Using GPAW and r2SCAN+D3(BJ), we look for the biaxial strain in the (001) plane at which the calculated density of AsSI (Pnma) equals 4.60 g/cm³, allowing a deviation of 0.01 g/cm³. Keep in mind that runs are available only at -2, -1, 0, +1 and +2 %, so the answer has to be one of these values.

Our first run is at 0 %, and it comes out at 4.72 g/cm³.

Our current result is too high, and we know that stretching a crystal usually lowers its density. This tells us which side of the range to search, and the next run, with +2 %, gives 4.60 g/cm³. The result is within the accepted tolerance, so we can stop.